What strain along [0001] under uniaxial stress puts the uniaxial stress of Sb2TeSe2 (R-3m) at −0.63 GPa? Within 0.05 GPa is good enough. We try settings one by one with r2SCAN+D4 in VASP 6.6.1. Runs are possible at -2, -1, +1 and +2 %. That's the full list.

At +1 %, the result is 0.26 GPa. That's our starting point.
Our value is too high. Because more stretching needs more tensile stress, the next step is −2 %. It gives −0.60 GPa.
That is close enough to −0.63 GPa. The search is done after two runs.